**Tuning the mean nearest-neighbour distance of Ti2Pt2SiGe (P-4m2) through the biaxial strain in the (001) plane**

Our aim is to find the biaxial strain in the (001) plane at which Ti2Pt2SiGe (P-4m2) has a mean nearest-neighbour distance of 2.533 Å, within 0.001 Å. To this end we carry out a series of PBEsol calculations in VASP. The calculations, however, can be carried out only at -0.75, 0, +0.75 and +1.5 %, so any answer has to come from among these settings.

The search opens with a run at 0 %, which gives 2.538 Å.

So far the result is too high. Physics tells us that stretching a crystal usually moves its atoms apart, and following that hint we move to -0.75 %, where the value comes out at 2.533 Å. The result therefore lies close enough to the target of 2.533 Å, and we stop after two runs.